The biaxial strain in the (0001) plane at which InN (wurtzite) attains a chosen minimum optical phonon frequency

Here the question is at which biaxial strain in the (0001) plane the minimum optical phonon frequency of InN (wurtzite) comes to 81.6 cm⁻¹ (within 0.6 cm⁻¹). Calculations with PBEsol in SIESTA provide the answer. Runs are available at -1.2, 0, +1.2 and +2.4 % and at no other settings.

Beginning at 0 %, we find 75.7 cm⁻¹. This is too low, and a single run does not tell us which way to go, so we made a second run at -1.2 %. It gives 70.6 cm⁻¹. The linear estimate based on the last two runs is about +1.4 %. Running at +1.2 %, the nearest setting on offer, gives 77.7 cm⁻¹. From a straight line through the last pair of results, the target should be reached near +2.5 %. The nearest setting available to us is +2.4 %, and it yields 81.7 cm⁻¹. This is within the tolerance of the target value, so the search ends here after four runs.

We list the complete sequence of runs below, from first to last.

| strain (%) | min. optical phonon at Γ (cm⁻¹) |
|---|---|
| 0 | 75.7 |
| -1.2 | 70.6 |
| 1.2 | 77.7 |
| 2.4 | 81.7 |